I looked for a crystal among 13 crystals that contain carbon with a mean nearest-neighbour distance of 2.3064 Å, within 0.0100 Å, calculating the mean nearest-neighbour distance for one candidate at a time with revPBE in VASP 6.6.1.

For all candidates, the mean atomic mass is known beforehand. The values are listed below.

\begin{tabular}{lr}
\hline
candidate & mean atomic mass (u) \\
\hline
VSnPbC (Pmm2) & 97.2 \\
ZrSi5Ge3C3 (Pm) & 40.5 \\
TiAlWC (P-6m2) & 67.7 \\
Zr2AlC (P6\_3/mmc) & 55.4 \\
Ti3InC (Pm-3m) & 54.1 \\
HfAl2W3C2 (P3m1) & 101.0 \\
TiAl2W3C2 (P3m1) & 84.7 \\
Si2Ge3C3 (R3m) & 38.8 \\
Ge2Sn3C (P3m1) & 85.6 \\
ZrC (rock salt) & 51.6 \\
Si3SnC4 (Amm2) & 31.4 \\
TiSnC2 (R-3m) & 47.6 \\
Ta2Nb2TeC2S (Pmm2) & 91.4 \\
\hline
\end{tabular}

For crystals that contain carbon, earlier calculations show that the mean nearest-neighbour distance mostly rises with the mean atomic mass: a higher mean atomic mass usually comes with a larger mean nearest-neighbour distance. This guided my choice.

The first candidate is TiSnC2, whose mean nearest-neighbour distance comes out as 2.2705 Å.

Because this is too low, I picked Ti3InC next, with a higher mean atomic mass (54.1 u). The calculation yields 2.3124 Å.

The search therefore ends here, with this crystal as the one sought.